Matching a required minimum direct gap within a set of crystals of three elements

For 15 crystals of three elements, the aim is to find one with a minimum direct gap of 3.92 eV (tolerance 0.10 eV). The minimum direct gap was obtained one candidate at a time, using HSEsol in VASP 6.6.1. All structures were relaxed with PBEsol before these calculations were carried out.

Values of mean atomic mass are known in advance for all candidates and are shown below.

```
candidate         structure  mean atomic mass (u)
NaFeSe2            P4_12_12                    59
GaAlP2                  R3m                    40
Al5As2P3                R3m                    38
KMgBi                P4/nmm                    91
Pb5Te4Se               R-3m                   163
TiSnO3     cubic perovskite                    43
LiAuTe             P6_3/mmc                   111
HfTiO4                   C2                    48
AlGaO3               Pmn2_1                    29
LiCdAs         half-Heusler                    65
TiGeO3                 P4mm                    34
SrTiO3                  R3m                    37
TiSi3C4               P-4m2                    23
Mg4TiN4               P-43m                    22
ZrPtGe         half-Heusler                   120
```

Among crystals of three elements, minimum direct gap mostly falls as mean atomic mass rises according to earlier results. This trend was used to pick the next candidate.

TiSnO3 was calculated first and gives 2.01 eV. To bring the result up, Mg4TiN4 was tried, having a lower mean atomic mass of 22 u. It gives 3.95 eV. The search therefore stops here, since this is the crystal that was sought.